This section locates the pressure at which the calculated band gap of Sr2CaWO6 (Fm-3m) equals 2.785 eV, within 0.004 eV. All runs use vdW-DF-cx in SIESTA. The accessible settings are restricted to 0, 2, 4, 6 and 8 GPa.

The search begins at 0 GPa, with a result of 2.730 eV. The opening run at the edge of the range produced a value that is too low. With one side excluded, the search continues at 4 GPa, which yields 2.772 eV. Drawing a straight line through the last two results points to about 5.2 GPa. The run at 6 GPa, closest to this, gives 2.792 eV. Between the neighbouring settings 4 GPa and 6 GPa, the results enclose the target of 2.785 eV without either falling inside the tolerance. The best available value is 2.792 eV, obtained with 6 GPa. Interpolating linearly, the target would be reached at about 5.3 GPa.